Among 11 yttrium-doped crystals, we look for one whose change in volume per atom lies within 0.20 % of 3.11 %. The calculations use Quantum ESPRESSO at the PBEsol level, one candidate at a time.

The distance to the site's neighbours of each candidate is known from earlier calculations and is listed below.

```
candidate  crystal structure                                                              defect  mean distance to neighbours (Å)
LaCu2                 P6/mmm                                           Y-doped, cell of 36 atoms                           3.0369
ZrZn2            cubic Laves                                           Y-doped, cell of 24 atoms                           3.0991
HfSnO4                  Cmmm  Y-doped, −0.8% biaxial strain in the (010) plane, cell of 24 atoms                           2.1871
ZrO2                I4_1/amd                                           Y-doped, cell of 30 atoms                           2.2227
SrPd2As2              I4/mmm                                           Y-doped, cell of 25 atoms                           3.2990
BaPd2As2              I4/mmm                                           Y-doped, cell of 25 atoms                           3.3777
Ca4Te3Se               Pm-3m                                           Y-doped, cell of 32 atoms                           3.0230
ZrHf3O8                 Pmm2                                           Y-doped, cell of 24 atoms                           2.2427
HfO2                  P2_1/c                                           Y-doped, cell of 24 atoms                           2.2603
Ru                       hcp                                           Y-doped, cell of 36 atoms                           2.7606
MgZn2O3                 P3m1                                           Y-doped, cell of 36 atoms                           2.1492
```

The search draws on a trend seen in earlier results for yttrium-doped crystals, where a larger distance to the site's neighbours mostly comes with a smaller change in volume per atom.

We begin with Y-doped LaCu2, which gives -0.67 %. Since the value is too low, Y-doped HfSnO4 is tried next because of its smaller distance to the site's neighbours of 2.1871 Å. Its result is 1.53 %. Too low. The next choice is Y-doped MgZn2O3, whose distance to the site's neighbours of 2.1492 Å is smaller, and it yields 3.04 %. That matches the target within the tolerance, and the search stops.